Take 12 crystals of space group C2/m. We're looking for a density of states near the Fermi level of 0.664 states/eV per atom, to within 0.040 states/eV per atom. We compute one candidate at a time, with vdW-DF-C09 in SIESTA 5.4.2. The structures weren't relaxed with the same method. That was done beforehand with PBEsol. First, the mean atomic mass. We already have it for all of them:

```
candidate,mean atomic mass (u)
NbAl6W,54.83
Co7Cu,59.51
W5Mo2,158.73
NiAu,127.83
Fe4Ni3Pt,74.32
Cr2CoSe4,68.40
Pd2Pt3,159.62
Al6WMo,55.21
Zr2ZnAl2Ni,60.08
Co4Ru,67.36
MoP2,52.63
InCo2Sb,88.61
```

In crystals of space group C2/m, earlier results link the two. A higher mean atomic mass mostly means a higher density of states near the Fermi level. We let that steer the choice.

We start with Co7Cu. Its density of states near the Fermi level comes out at 1.111 states/eV per atom.

That's above the target. We go for a lower mean atomic mass: MoP2, with 52.63 u. Result: 0.217 states/eV per atom.

A linear estimate from the last two results says: mean atomic mass near 56.07 u. The nearest candidate left is Al6WMo, with 55.21 u. Result: 0.648 states/eV per atom.

That is within the tolerance of the target. So we have found it, after three runs.